The aim is to find, among 9 crystals of space group P2/m, a crystal whose minimum direct gap is 1.94 eV within 0.06 eV. We calculate one candidate after another, using vdW-DF-C09 in SIESTA. Each candidate comes with a known mean atomic mass, as listed below.

\begin{tabular}{lr}
\hline
candidate & mean atomic mass (u) \\
\hline
Mg6ZnCdO8 & 28.23 \\
HfPtS4 & 83.64 \\
ZrHfSe4 & 97.60 \\
ScInCu2O4 & 43.86 \\
LuScIn2N4 & 63.20 \\
YScIn2N4 & 52.44 \\
ScAgBr4 & 78.74 \\
ScAlCu2O4 & 32.88 \\
ScGaCu2O4 & 38.22 \\
\hline
\end{tabular}

Previous results for crystals of space group P2/m point to a simple trend, in which those with a higher mean atomic mass mostly have a smaller minimum direct gap. The choice of candidates follows this trend.

Our first choice is Mg6ZnCdO8. Its minimum direct gap is 2.70 eV.

To bring the result down, we choose YScIn2N4, whose mean atomic mass is higher at 52.44 u. The calculation gives 1.97 eV.

With this result inside the tolerance, the search has found its crystal after two runs.